**Finding the thickness of a film with (001) faces that gives HfC (rock salt) a set surface energy**

Using VASP 6.6.1 with PBE, we change the thickness of a film with (001) faces for HfC (rock salt) until its surface energy lies within 0.005 J/m² of 1.761 J/m². Only 4.7, 7, 9.3 and 11.6 Å are available as settings for the runs.

We start at 11.6 Å and obtain 1.732 J/m².

The first run used an end setting of the range and its result was too low, so only settings on one side remain. The next is 7 Å, which gives 1.763 J/m².

The result is close enough to 1.761 J/m², and the search ends here.